**Finding the biaxial strain in the (001) plane that gives MnIr (P4/mmm) the wanted density**

The density of MnIr (P4/mmm) depends on the biaxial strain in the (001) plane. Target: 16.75 g/cm³, tolerance 0.02 g/cm³. Each run is an LDA calculation in the unnamed code. Results can be obtained only for 0, +0.5, +1 and +1.5 %.

At +0.5 %, the first calculation gives 16.66 g/cm³. The last result was too low. The next step follows because stretching a crystal usually lowers its density. It is 0 %, which gives 16.76 g/cm³. This is within the tolerance. The search ends after two runs.